Among 14 crystals of three elements, we look for a mean nearest-neighbour distance of 2.093 Å, within 0.030 Å, by computing one candidate at a time with PBE in the unnamed code.

All candidates come with a known mean atomic mass, given in the following table.

```
candidate  structure  mean atomic mass (u)
SiGe2Pb          R3m                 95.14
CaWO4       I4_1/amd                 47.99
AgSbO3         Fd-3m                 55.53
ZrTi3S8         Cmmm                 40.94
NiPtSn2        P-3m1                122.80
TiPtSi2       Pmc2_1                 74.78
NiRuGe2         P2_1                 76.26
MnFeGe4         I422                 66.88
Ba3Zr2S7      I4/mmm                 68.24
LaCrO3          Pnma                 47.78
AgPO3          Fd-3m                 37.37
TaW6Mo          R-3m                172.49
Cd2SeS        P4/mmm                 83.96
YAl2N3         P-3m1                 30.82
```

Among crystals of three elements, earlier results indicate that the mean atomic mass and the mean nearest-neighbour distance mostly rise together, with a higher mean atomic mass pointing to a larger mean nearest-neighbour distance. This guides the search.

Our first calculation, for AgPO3, gives 1.876 Å. This is too low, so we turn to a crystal with a higher mean atomic mass: Ba3Zr2S7, with a mean atomic mass of 68.24 u, gives 2.704 Å. From a straight line through the two most recent results, the target corresponds to a mean atomic mass of about 45.46 u. The closest remaining crystal is LaCrO3 (47.78 u), with a result of 2.084 Å. This crystal fulfils the criterion, which concludes the search.